Target: a mean nearest-neighbour distance of 2.622 Å for NbWSi4 (Amm2), within 0.002 Å. The setting to vary is the biaxial strain in the (010) plane. All runs use PBEsol in VASP. The search is limited to -1.2, 0, +1.2 and +2.4 %. Runs cannot be made at any other setting.

First run: at −1.2 %, the value is 2.591 Å. So far the result is too low. Since stretching a crystal usually moves its atoms apart, the search moves to 0 %. That run gives 2.608 Å. A linear estimate from the last two runs points to about +1.0 %. The closest setting that can be used is +1.2 %. The result there is 2.621 Å. The target is met. The search ends here, after three runs.